At what thickness of a film with (110) faces does the work function of V2CN (P4/mmm) reach 3.70 eV, within 0.02 eV? To be settled by PBE calculations in VASP 6.6.1. We are restricted to 4.1, 6.2, 8.3 and 10.3 Å. Any other setting cannot be run.

Starting at 8.3 Å gives 3.98 eV. Since the value is too high and one run cannot show the trend, a run at 10.3 Å follows. It gives 4.11 eV.

Reversed direction after a step the wrong way. The run at 4.1 Å gives 3.71 eV. That meets the target of 3.70 eV within tolerance. No further runs needed.

Each of the runs above appears in the following table, in chronological order.

```json
[
  {"thickness (Å)": 8.3, "work function (eV)": 3.98},
  {"thickness (Å)": 10.3, "work function (eV)": 4.11},
  {"thickness (Å)": 4.1, "work function (eV)": 3.71}
]
```